The question here is which of the 11 crystals of four elements comes to a band gap of 0.954 eV, to within 0.100 eV. Calculations are done one candidate at a time, with r2SCAN in VASP. Geometry relaxation was done separately with PBEsol, and the resulting structures were used as they stood.

Each candidate's mean atomic mass, known in advance, is as follows.

| candidate | structure | mean atomic mass (u) |
|---|---|---|
| SrEuSiGe3 | Imm2 | 81 |
| ScInCd3O6 | R3m | 54 |
| NiCuAgPt | Pmmm | 106 |
| Zr2NbCN2 | Pm | 53 |
| KTi2AlO6 | Pmm2 | 26 |
| Y2HfTiO7 | Cm | 47 |
| ZrHfSi2O8 | Amm2 | 38 |
| Cs2LiBiBr6 | P4/mmm | 96 |
| Sc6AlInN8 | P-42m | 33 |
| CdPb3Te3Se | Pmmm | 149 |
| Al2Ga2Sb3As | Pm | 79 |

For crystals of four elements, earlier results link a higher mean atomic mass to a smaller band gap in most cases, so candidates were chosen with this in mind.

The first candidate is SrEuSiGe3, with a band gap of 0.000 eV. The value is below the target, so ScInCd3O6 is chosen for its lower mean atomic mass of 54 u. Its result is 0.975 eV. As this is close enough to the target of 0.954 eV, no further crystals were examined.